How the biaxial strain in the (001) plane sets the minimum direct gap of AlN (rock salt)

Calculations with WC, run in GPAW, are used to find the biaxial strain in the (001) plane that brings the minimum direct gap of AlN (rock salt) to 5.436 eV, allowing 0.010 eV either way. Only certain settings are open to the calculations here, namely -0.5, 0, +0.5 and +1 %.

We begin at -0.5 %, which yields 5.599 eV.

The search began at an extreme setting, and the result came out too high. That leaves settings on one side only. Trying 0 % next gives 5.553 eV.

On a straight line through the last two points, the target falls at about +1.27 %. The closest setting we can use is +1 %, and it yields 5.328 eV.

If the last two results are joined by a straight line, the target lies at about +0.52 %. The nearest setting available, +0.5 %, gives 5.442 eV.

The search is over: the run at +0.5 % gives 5.442 eV, which meets the target of 5.436 eV. It took four runs.

Below, the runs are listed one by one, in the same order as they were performed.

```
strain (%)  minimum direct gap (eV)
-0.5                          5.599
0                             5.553
1                             5.328
0.5                           5.442
```